Question: at which biaxial strain in the (111) plane does the minimum direct gap of AlP (zinc blende) reach 3.78 eV, within 0.02 eV? We answer this with G0W0@PBE calculations in ABINIT 10.8.3. We did not relax the structures again here. They had already been relaxed with PBE. Runs can be done at -1.6, -0.8, 0, +0.8 and +1.6 % and nowhere else. Any answer has to come from one of these settings.

We start at +1.6 %. The result is 3.59 eV. The opening run used one end of the settings. Its value is below what we want. Only the settings on one side can help now. With +0.8 %, the result is 3.77 eV. Result: +0.8 % gives 3.77 eV, which meets the target.